### Searching over biaxial strain in the (100) plane for a target band gap in SnO2 (I4_1/amd)

The task is to find the biaxial strain in the (100) plane at which SnO2 (I4_1/amd) has a band gap of 2.85 eV. A result within 0.03 eV counts. We use r2SCAN in GPAW. The structures used here were not relaxed with the same method. They had been relaxed with PBEsol first. Keep in mind that we cannot pick any setting we like. Runs exist for -4.5, -3, -1.5 and 0 % and nothing else.

The first run is at 0 %. It gives 2.26 eV. We started at the extreme setting. The value was too low. So we can only move in one direction, and -3 % comes next. It gives 2.64 eV. Fit a straight line to the last two points. The target falls at roughly -4.7 %. So we run at -4.5 %, the nearest setting. We get 2.83 eV. The result lies within the tolerance. The search is over after three runs.